There are 11 crystals of space group P3m1 to choose from. We want one with a density of 7.508 g/cm³, give or take 0.100 g/cm³. We calculate one candidate at a time with optB88-vdW in CP2K. The table below gives the known mean atomic mass of every candidate.

| candidate | mean atomic mass (u) |
|---|---|
| Sc2AlInN4 | 36 |
| Si3Sn2C5 | 38 |
| Ga5BSb2N4 | 55 |
| TaMoTe3S | 115 |
| In2SbAs | 107 |
| AlGaAsN | 46 |
| Si3Pb2C5 | 56 |
| Si3Ge2C5 | 29 |
| NbMoSeS3 | 61 |
| WSiC2 | 59 |
| SnTeSe | 108 |

The choice was guided by earlier results for crystals of space group P3m1. In that group, those with a higher mean atomic mass mostly have a higher density.

The first candidate is AlGaAsN. Its density comes out as 4.475 g/cm³. The value is too low, so the next crystal needs a higher mean atomic mass. We try TaMoTe3S (115 u) and get 7.481 g/cm³. It meets the target within the tolerance. The search needed two runs to find this crystal.